# Adjusting pressure to reach a chosen minimum direct gap in ZrPbSeO2 (P4/mmm)

The minimum direct gap of ZrPbSeO2 (P4/mmm) should come to 1.124 eV (tolerance 0.010 eV). The pressure is varied, and each setting is calculated with PBE in VASP 6.6.1. We can set up runs at 0, 3, 6 and 12 GPa and at no other setting.

The first setting tried is 0 GPa, which gives 1.174 eV. First run used the outermost setting, and the value was too high. That leaves settings on one side only. Next: 6 GPa, which gives 1.071 eV.

On a linear estimate the target lies at about 2.9 GPa. The closest setting that can be run is 3 GPa: 1.123 eV. Target reached, and the search ends after three runs.